To find the biaxial strain in the (001) plane at which SrSe (rock salt) has a band gap of 2.973 eV (within 0.010 eV), I ran HSE06 calculations in VASP 6.6.1. Before these calculations, the structures had been relaxed with PBEsol. Runs are restricted to the following settings: -3.6, -2.4, -1.2 and 0 %.

I started at -2.4 %, which gives 2.904 eV. This falls short of the target. A second run at 0 % is needed to see which way to move, and it gives 3.037 eV. Linearly, the last two runs point to about -1.2 %. The nearest setting is -1.2 %, and the calculation there gives 2.973 eV. With this result inside the tolerance, the search is complete after three runs.